Matching a target mean nearest-neighbour distance across crystals that contain oxygen

This search asks which of 11 crystals that contain oxygen has a mean nearest-neighbour distance of 1.95 Å, within 0.02 Å. We calculate the mean nearest-neighbour distance with PBE in the unnamed code, one candidate at a time. The following table gives the known mean atomic mass for all candidates.

| candidate | structure | mean atomic mass (u) |
|---|---|---|
| TiO2 | C222_1 | 26.6 |
| SiO2 | P4_2/mnm | 20.0 |
| Y2TaNO8 | Cm | 41.7 |
| Ba3Zr2SnO9 | Cmmm | 57.1 |
| Zr2HfSnO8 | Pmm2 | 50.6 |
| Al3BiO6 | R3 | 38.6 |
| Ba2LuSbO6 | Fm-3m | 66.7 |
| Al3InO6 | R-3 | 29.2 |
| SiO2 | P3_121 | 20.0 |
| FeCuSO | P3m1 | 41.9 |
| RbYCr2O6 | P4/mmm | 37.4 |

Earlier results for crystals that contain oxygen show that those with a higher mean atomic mass mostly have a larger mean nearest-neighbour distance. This guides the choice among the candidates.

1. The first candidate is TiO2, with a mean nearest-neighbour distance of 1.82 Å.
2. Since the value is too low, we move to a higher mean atomic mass and calculate Al3BiO6 (38.6 u), which yields 1.94 Å.

With this result inside the tolerance, the search is complete.